Using MACE-MPA-0 in MACE, we calculated the formation energy for one candidate at a time in order to find which of 13 crystals of three elements reaches -0.79 eV/atom within 0.05 eV/atom. For reference, the previously calculated mean nearest-neighbour distance of each candidate is given in the table.

| candidate | structure | mean nearest-neighbour distance (Å) |
|---|---|---|
| In2TeSe | Fmmm | 2.930 |
| LaSiGe | I-4m2 | 2.708 |
| Nb3CN2 | Pmmm | 2.201 |
| Al7GaN8 | Cm | 1.906 |
| In2Au2Pd | P-3m1 | 2.786 |
| Al3AsP2 | P3m1 | 2.390 |
| ZrHf3Al12 | Amm2 | 2.814 |
| HfTiN2 | C2/m | 2.162 |
| Ru6MoSi6 | P6/mmm | 2.410 |
| Al2AgAu | P-1 | 2.637 |
| MnCoSi | Pnma | 2.337 |
| Ni4PtGe | P-6m2 | 2.430 |
| TaNb4N5 | Amm2 | 2.226 |

Among crystals of three elements, earlier results show that a larger mean nearest-neighbour distance generally goes with a higher formation energy. This trend guided the choice of candidates.

The initial candidate was In2TeSe, whose formation energy came out at -0.38 eV/atom. With the result above the target, the search moved to LaSiGe, whose mean nearest-neighbour distance is smaller at 2.708 Å, and obtained -0.66 eV/atom. A straight line through the last two results places the target at a mean nearest-neighbour distance of about 2.605 Å. Of the remaining candidates, Al2AgAu (2.637 Å) comes closest, and it gave -0.22 eV/atom. Against expectation, Al2AgAu took the value further from the target. The mean nearest-neighbour distance therefore does not determine the outcome on its own, and the search proceeded. To lower the value, a candidate with a smaller mean nearest-neighbour distance was selected. MnCoSi, with 2.337 Å, gave -0.48 eV/atom. Joining the last two results by a straight line gives a mean nearest-neighbour distance of approximately 1.979 Å for the target. The candidate nearest to this, Al7GaN8 (1.906 Å), returned -1.35 eV/atom. A linear estimate based on the two latest results puts the target near a mean nearest-neighbour distance of 2.183 Å. The nearest remaining candidate is Nb3CN2, with 2.201 Å, which yielded -0.80 eV/atom. This crystal thus satisfies the target of -0.79 eV/atom and concludes the search.